Which of 12 crystals that contain iron has a Fermi velocity of 1.55 ×10⁵ m/s, within 0.09 ×10⁵ m/s? We calculated the Fermi velocity with PW91 in VASP 6.6.1, one candidate at a time. Values of the mean nearest-neighbour distance from earlier calculations are collected for all candidates in the following table.

```
candidate   structure  mean nearest-neighbour distance (Å)
FeRu        CsCl type                                2.558
FeNiPt           P3m1                                2.547
ZnFeO2         P4/mmm                                2.138
GaFe3           Fm-3m                                2.489
AlFe3           Fm-3m                                2.482
VFe2Si        Heusler                                2.436
FePd        CsCl type                                2.640
FePt3      Cu3Au type                                2.770
SrFeO2         P4/mmm                                2.387
TiFe        CsCl type                                2.555
FePd             R-3m                                2.682
AlFe        CsCl type                                2.488
```

The choice of candidates was guided by earlier results for crystals that contain iron, in which a larger mean nearest-neighbour distance mostly goes with a higher Fermi velocity.

The search started with FePt3, whose Fermi velocity comes out as 2.98 ×10⁵ m/s.

To lower the result, we selected a crystal with a smaller mean nearest-neighbour distance: GaFe3, at 2.489 Å. Its calculation yields 2.47 ×10⁵ m/s.

Since the result is too high, SrFeO2, whose mean nearest-neighbour distance is smaller at 2.387 Å, was calculated next, giving 1.54 ×10⁵ m/s.

This crystal thus satisfies the target of 1.55 ×10⁵ m/s within the tolerance and is the one sought.